The aim is to find which of 8 films that contain tin has an ionisation energy of 4.649 eV within 0.100 eV. Calculations with PW91 in GPAW 26.7.0 treat the candidates one after the other. All calculations use structures that we first relax with PBEsol.

The following table collects the band gap of each candidate as obtained in earlier calculations.

| candidate | crystal structure | film | band gap (eV) |
|---|---|---|---|
| GeSnO4(010) | Cmmm | 13.1 Å | 0.868 |
| SnO2(001) | rutile | 8.0 Å | 0.621 |
| SnPb2TeSe2(010) | Immm | 13.1 Å | 0.437 |
| SnSiO4(010) | Cmmm | 9.7 Å | 1.231 |
| Si3Ge2Sn(010) | Imm2 | 6.0 Å, H-capped | 1.086 |
| Si5Sn(010) | Imm2 | 17.8 Å, H-capped | 0.522 |
| MgZn2SnO4(010) | – | 11 Å, Sn at the surface | 2.116 |
| Si3GeSn2(100) | Imm2 | 8.2 Å, H-capped | 0.985 |

Among films that contain tin, earlier results indicate that the band gap and the ionisation energy mostly rise together, with a larger band gap pointing to a higher ionisation energy. This guides the search. Our first calculation, for MgZn2SnO4(010), gives 5.395 eV. This is too high, so we turn to a crystal with a smaller band gap: Si3Ge2Sn(010), with a band gap of 1.086 eV, gives 4.585 eV. This makes it the crystal sought, and the search stops here.